At which pressure does the band gap of Li2TaNbO6 (R-3) reach 3.368 eV, within 0.008 eV? Calculations with r2SCAN in VASP are used to answer this question. The crystal structures used here had previously been relaxed with PBE. Within this study, a crystal can be computed at 0, 2, 4 and 8 GPa only.

At 0 GPa, the starting point, the calculation returns 3.204 eV. With the extreme setting of the first run giving too low a result, every remaining candidate lay on a single side of it. Of these, 4 GPa was tried next, and the calculation returned 3.292 eV. A straight line through the previous two results meets the target at approximately 7.5 GPa. Running at the nearest available setting, 8 GPa, gives 3.367 eV. The value is acceptably close to 3.368 eV, and no further runs are required.